Among 14 crystals that contain aluminium, we look for a formation energy of −3.3558 eV/atom, give or take 0.0900 eV/atom. The candidates are calculated one after another using revTPSS in VASP. For each candidate, the volume per atom is known from earlier calculations and appears below.

| candidate | volume per atom (Å³) |
|---|---|
| TaAl (Cmmm) | 16.390 |
| Al3InSbAsP2 (Pm) | 24.500 |
| Nb2AlC (P6_3/mmc) | 14.421 |
| AlNiCu2 (P2/m) | 11.586 |
| Al3Rh (Cu3Au type) | 14.231 |
| AlW (Cmmm) | 15.126 |
| LaAl2BiO6 (P-3m1) | 13.312 |
| AlBiO3 (R3m) | 11.057 |
| AlGaInAs3 (P3m1) | 24.731 |
| AlIn2SbAs2 (Imm2) | 28.632 |
| LaYAl2O6 (Imm2) | 10.597 |
| AlIn2BO6 (R32) | 11.513 |
| Al4CoNiRu2 (R-3m) | 12.361 |
| Al2In2SbAsP2 (Pm) | 25.782 |

In earlier results for crystals that contain aluminium, volume per atom and formation energy mostly rise together: a larger volume per atom tends to mean a higher formation energy.

1. For AlIn2BO6, the first candidate, we obtain −1.9906 eV/atom.
2. With the result above the target, the next choice is LaYAl2O6, which has a smaller volume per atom of 10.597 Å³. Its result is −3.3948 eV/atom.

That meets the target of −3.3558 eV/atom, and this crystal is the one we were after.